For WSi2 (P6_222), we search for the strain along [0001] under uniaxial stress that gives a reflectance at 589 nm of 52.8 % within 0.1 %, calculating each setting with r2SCAN (shifted to the HSE06 gap) in VASP 6.6.1. Keep in mind that calculations are available only at -1, 0, +1 and +2 %, so the answer has to be one of these settings.

At 0 %, the first calculation yields 52.4 %. This is too low, and one run does not tell us which way to go. A second run at +2 % gives 51.1 %. The linear estimate through the last two runs is about -0.6 %. At -1 %, the nearest setting available, the result is 52.9 %. That is close enough to the target of 52.8 %, and the search ends after three runs.